### Selection of a crystal with a given isotopically pure lattice thermal conductivity at 300 K from crystals of three elements

An isotopically pure lattice thermal conductivity at 300 K of 33 W/(m K), within 2 W/(m K), is looked for among 12 crystals of three elements. Candidates are calculated singly with PET-OMat-S in UPET 0.3.1. Values of transverse speed of sound, known for each candidate from previous calculations, are summarised in the following table.

```json
[
  {"candidate": "SrMg2Bi2 (P-3m1)", "transverse speed of sound (km/s)": 1.90},
  {"candidate": "BeHg2S3 (Imm2)", "transverse speed of sound (km/s)": 1.94},
  {"candidate": "In2BP3 (I-4m2)", "transverse speed of sound (km/s)": 2.92},
  {"candidate": "LuNiSb (half-Heusler)", "transverse speed of sound (km/s)": 2.65},
  {"candidate": "Al7As6P (R3m)", "transverse speed of sound (km/s)": 3.45},
  {"candidate": "In3Sb2P (Imm2)", "transverse speed of sound (km/s)": 2.06},
  {"candidate": "ScInN2 (I-42d)", "transverse speed of sound (km/s)": 2.99},
  {"candidate": "LaAlO3 (R-3c)", "transverse speed of sound (km/s)": 4.25},
  {"candidate": "Al4As3P (R3m)", "transverse speed of sound (km/s)": 3.52},
  {"candidate": "Ag2GeTe3 (Cmc2_1)", "transverse speed of sound (km/s)": 1.42},
  {"candidate": "NaInS2 (R-3m)", "transverse speed of sound (km/s)": 2.65},
  {"candidate": "ZnBeS2 (P6_3mc)", "transverse speed of sound (km/s)": 3.67}
]
```

Among crystals of three elements, a higher transverse speed of sound has mostly been found together with a higher isotopically pure lattice thermal conductivity at 300 K in earlier results. The choice of the next candidate was guided by this.

First, In3Sb2P is tried, giving 9 W/(m K). The result is below the target. ScInN2, whose transverse speed of sound is higher (2.99 km/s), is calculated next, and 33 W/(m K) is obtained. The search is complete at this point. The crystal sought is this one, found after two runs.